**Searching silver-doped crystals for a wanted change in volume per atom**

The task: among 10 silver-doped crystals, find one with a change in volume per atom of 2.7 %, within 0.1 %. Each candidate takes a PET-OMat-S calculation in UPET 0.3.1, run one after another.

Earlier calculations give the distance to the site's neighbours of each candidate:

\begin{tabular}{lrrr}
\hline
candidate & crystal structure & defect & mean distance to neighbours (Å) \\
\hline
CoRh & R-3m & Ag-doped, cell of 32 atoms & 2.68 \\
CdCuF4 & I4/mcm & Ag-doped, cell of 24 atoms & 2.10 \\
FeNi6Pt & P4/mmm & Ag-doped, cell of 32 atoms & 2.60 \\
KMgF3 & cubic perovskite & Ag-doped, cell of 35 atoms & 2.85 \\
CuPt7 & Fm-3m & Ag-doped, cell of 32 atoms & 2.83 \\
TiO2 & I4\_1/amd & Ag-doped, cell of 30 atoms & 2.08 \\
TiReSi & P-62m & Ag-doped, cell of 27 atoms & 2.52 \\
MgZn2O3 & P3m1 & Ag-doped, cell of 48 atoms & 2.25 \\
AuPd & R-3m & Ag-doped, −0.5\% biaxial strain in the (0001) plane, cell of 32 atoms & 2.84 \\
Ti3IrSi4 & Pm & Ag-doped, cell of 32 atoms & 2.67 \\
\hline
\end{tabular}

Earlier results for silver-doped crystals show that those with a larger distance to the site's neighbours mostly have a smaller change in volume per atom. We use this to guide the choice.

The first candidate is Ag-doped FeNi6Pt, with a change in volume per atom of 0.3 %. Since the value is too low, the next candidate has a smaller distance to the site's neighbours: Ag-doped CdCuF4 with 2.10 Å, giving 2.7 %. This is the crystal we were looking for.